Among 10 crystals that contain carbon, the aim is to find one with an elastic constant C13 of 223.11 GPa, within 7.00 GPa, calculating one candidate at a time with PET-OMAD-S in UPET.

For each candidate, the formation energy is already known from earlier calculations and is given in the following table.

```
candidate  structure  formation energy (eV/atom)
HfSi4C5         P3m1                      -0.131
HfTaC            R3m                      -0.638
TaW5CN5         P3m1                      -0.159
Ge5C7           P3m1                       0.731
Rh2W2C          R-3m                      -0.090
Ta4NbC5       I4/mmm                      -0.679
TaSiGeC          R3m                       0.294
Nb2Ge2SnC      I-4m2                       0.235
Si5GeC4          R3m                      -0.033
Hf2Ta2CN3      P-6m2                      -1.311
```

Among crystals that contain carbon, a higher formation energy has mostly gone with a lower elastic constant C13 in earlier results, and the choice of candidates follows this.

The first candidate is Ta4NbC5, with an elastic constant C13 of 133.20 GPa.

Since the value is too low, a crystal with a lower formation energy is chosen next. This is Hf2Ta2CN3, with -1.311 eV/atom, and it gives 219.75 GPa.

Since the result is close enough to the target of 223.11 GPa, this is the crystal sought, found after two runs.